You want to know what pressure brings the mean nearest-neighbour distance of Co11Rh (Pmm2) to 2.415 Å, give or take 0.003 Å. I find out with PBEsol in VASP. I can run the calculations at 0, 5, 10, 15 and 20 GPa and at no other settings.

My first run is at 0 GPa. It gives 2.431 Å. At this point the result is too high, and pressure usually brings the atoms closer together. That points to 10 GPa, and the run there gives 2.399 Å. From the last two runs, a linear estimate gives about 5.0 GPa. The nearest available setting is 5 GPa, and there I get 2.414 Å. This meets the target 2.415 Å within the tolerance, so no further runs are needed.

You can find every run from above in this table, kept in the order in which I made them.

\begin{tabular}{lr}
\hline
pressure (GPa) & mean nearest-neighbour distance (Å) \\
\hline
0 & 2.431 \\
10 & 2.399 \\
5 & 2.414 \\
\hline
\end{tabular}